At which strain along [111] under uniaxial stress does the volume per atom of FeSb3 (Im-3) come to 23.706 Å³, within 0.020 Å³? This was determined from MACE-MPA-0 calculations in MACE 0.3.16. Only a fixed set of settings can be used for the runs, namely -2.4, -1.6, -0.8 and 0 %.

Starting at 0 %, the result is 23.816 Å³. The value so far is too high. Since stretching a crystal usually gives it more volume, the next run uses −0.8 %, which gives 23.738 Å³. Moving in the same direction, a run at −1.6 % was made, since the last step did not go far enough. It yields 23.659 Å³. Between the adjacent settings −1.6 % and −0.8 %, the result passes through the target of 23.706 Å³, but both values miss it by more than the tolerance. The best available setting is therefore −0.8 %, with 23.738 Å³. A linear estimate puts the crossing at about −1.12 %.